## Crystals of three elements screened by formation energy

The aim is to find, among 12 crystals of three elements, one with a formation energy of 0.2830 eV/atom, within 0.0700 eV/atom. Candidates are calculated one after another with LDA in the unnamed code. The volume per atom of each candidate is known from earlier calculations:

```
candidate	structure	volume per atom (Å³)
TaPbS2	P6_3/mmc	20.763
TaVO4	Cmmm	10.562
Li3PSe4	I-42m	21.414
Hg6As3P	R-3m	24.685
Zn5CdO6	P3m1	11.934
TiNbAl4	Amm2	15.306
In16Se11S	Pm	25.873
TiSi5N8	I-4	9.867
Mo6BC3	Amm2	10.726
CoSb6Te2	P-62m	25.169
V2CuSe4	spinel	18.584
Ti2CuIr	P2_1/m	13.995
```

For crystals of three elements, earlier results show that the formation energy is mostly higher where the volume per atom is larger. This helps in choosing which candidate to try.

The search starts with Zn5CdO6, which gives -1.5706 eV/atom. Since the value is too low, Hg6As3P is chosen next for its larger volume per atom, 24.685 Å³. It gives 0.3217 eV/atom. This is the crystal the search was aiming for.